Here is the search for a transverse speed of sound of 2.504 km/s, within 0.080 km/s, among 14 crystals that contain gallium. The transverse speed of sound was calculated for one candidate at a time, with PBEsol in the unnamed code.

Here are the candidates with their mean atomic mass, which we already know:

| candidate | structure | mean atomic mass (u) |
|---|---|---|
| ZnAlGaSe4 | I-4 | 68 |
| Ga2CoNi | P4mm | 64 |
| Sc2Ga5InN8 | P-42m | 42 |
| AlGa3O6 | R3 | 33 |
| AlGaIn4As6 | Cm | 84 |
| GaInAs2 | P-4m2 | 84 |
| AlGa3InSb5 | R3m | 96 |
| Al2GaB3P6 | P3m1 | 28 |
| Ga3CuP2Se2 | P-4m2 | 62 |
| Al2GaIn2Sb5 | R3m | 96 |
| Ga2In5As7 | R3m | 88 |
| Al3Ga5As4P4 | Cm | 53 |
| Ga3In2Sb5 | I-4m2 | 105 |
| GaAlAs2 | P3m1 | 62 |

I chose candidates with one trend in mind: in earlier results for crystals that contain gallium, those with a higher mean atomic mass tend to have a lower transverse speed of sound. First up was Al2GaIn2Sb5, at 2.193 km/s. The value falls short, which calls for a lower mean atomic mass. AlGaIn4As6, with 84 u, gave 2.377 km/s. Being below the target, this pointed towards a lower mean atomic mass, so I took ZnAlGaSe4 next, with a mean atomic mass of 68 u, and got 2.315 km/s. The result for ZnAlGaSe4 moved away from the target, against the rule of thumb, so the mean atomic mass is clearly not all that counts. With the result too low, I turned to Ga3CuP2Se2, which has a lower mean atomic mass (62 u), and obtained 2.838 km/s. Drawing a straight line through the two latest results gives about 66 u for the mean atomic mass. Ga2CoNi, at 64 u, is the nearest of the remaining crystals, and its result was 2.490 km/s. So this is the crystal in question, and the search ended after five runs.